The aim is a mean nearest-neighbour distance of 2.466 Å (tolerance 0.001 Å) for TaNbP2 (Imm2), to be reached by varying the thickness of a film with (100) faces. Calculations use PBEsol in GPAW 26.7.0. Only the settings 5, 6.6, 8.3 and 9.9 Å are admissible for the calculations.

The first run, at 8.3 Å, gives 2.461 Å. Too low, but a single point leaves the direction open, so a second run follows at 5 Å. It yields 2.441 Å. The wrong direction was taken, so the next run lies on the other side, at 9.9 Å. It gives 2.466 Å. This lies within the tolerance, and the search ends after three runs.